# Finding the pressure that gives SrHfAl2O6 (R32) a chosen minimum direct gap

For SrHfAl2O6 (R32), which pressure gives a minimum direct gap of 4.025 eV? Within 0.010 eV is close enough. Calculations with rVV10 in VASP 6.6.1 will tell. Structural relaxation was done first, with r2SCAN, not with the method used for the values here. We can only run the calculations at 0, 4, 8 and 16 GPa.

At 0 GPa, the starting point, the value is 3.781 eV. Starting at an extreme setting gave a value that was too low. Only one direction is now open. The next run uses 4 GPa and returns 3.849 eV. From the last two runs, a linear estimate gives roughly 14.4 GPa. The closest setting we can use is 16 GPa. There the value is 4.021 eV. That is close enough to 4.025 eV. The search stops after three runs.